### Searching crystals of space group P31m that contain phosphorus for a target lattice parameter c

The search is for a crystal among 10 crystals of space group P31m that contain phosphorus whose lattice parameter c is 6.8516 Å, within 0.0700 Å. Candidates are calculated one at a time with PET-MAD-S 1.6 in UPET.

The candidates and their known mean atomic masses are as follows.

| candidate | mean atomic mass (u) |
|---|---|
| Al5GaP6 | 33 |
| Al6Sb3AsP2 | 55 |
| Ga6Sb3AsP2 | 77 |
| Al6As5P | 47 |
| Al6P5N | 28 |
| B6P5N | 19 |
| Al3GaIn2P6 | 47 |
| In6SbAs2P3 | 88 |
| AlB5P5N | 21 |
| AlB2Sb3P6 | 50 |

Since earlier results for crystals of space group P31m that contain phosphorus mostly pair a higher mean atomic mass with a larger lattice parameter c, the candidates are chosen accordingly.

1. First, Al3GaIn2P6 is calculated. Its lattice parameter c comes out as 6.5091 Å.
2. Too low a result calls for a higher mean atomic mass. The choice falls on Al6Sb3AsP2, whose mean atomic mass is 55 u, and it gives 6.8526 Å.

This crystal is therefore the one sought, and the search ends.